The question here is at which biaxial strain in the (001) plane the phonon-limited electron mobility at 300 K normal to the strained plane of Si (diamond) reaches 1427 cm²/(V s), within 100 cm²/(V s). We'll answer it with PBEsol calculations in Quantum ESPRESSO. Mobilities combine HSE06 bands (VASP) with GGA electron–phonon couplings (Quantum ESPRESSO). Keep in mind that the choices are -1.2, 0, +1.2 and +2.4 %. We can't do a run at any other setting.

Our first run is at +1.2 %, and it comes out at 477 cm²/(V s).

The value is below the target, but one run doesn't tell us which way to move. At +2.4 % we get 443 cm²/(V s).

The last change went the wrong way. On the other side, at −1.2 %, we get 2416 cm²/(V s).

The results at −1.2 % and +1.2 % straddle the target, so we go to 0 %, between the two, and get 1487 cm²/(V s).

This result meets the target within the tolerance, and with four runs made, we're finished.